The task is to find which of 11 crystals of space group I4/mmm has a density of 8.01 g/cm³, within 0.40 g/cm³. The density is calculated for one candidate at a time with LDA in VASP.

The table below gives the known mean atomic mass for every candidate.

\begin{tabular}{lr}
\hline
candidate & mean atomic mass (u) \\
\hline
In & 114.82 \\
HfH3 & 45.38 \\
Ti2Ag & 67.87 \\
CaPd2As2 & 80.55 \\
Ir & 192.22 \\
SrC2 & 37.21 \\
SrMg3 & 40.13 \\
LaH3 & 35.48 \\
Ca & 40.08 \\
TlCu2S2 & 79.12 \\
NbH & 46.96 \\
\hline
\end{tabular}

Earlier results for crystals of space group I4/mmm show that those with a higher mean atomic mass mostly have a higher density. The search uses this to choose the next candidate. Calculation of TlCu2S2 comes first and gives 7.46 g/cm³. The result lies below the target. Next is CaPd2As2, whose mean atomic mass of 80.55 u is higher, and the calculation gives 7.40 g/cm³. Contrary to the rule of thumb, CaPd2As2 lies further from the target, which shows that mean atomic mass alone does not decide. The search goes on. With the value too low, In follows, with a higher mean atomic mass of 114.82 u. It yields 7.74 g/cm³. This crystal is the one that was looked for, and the search ends after three runs.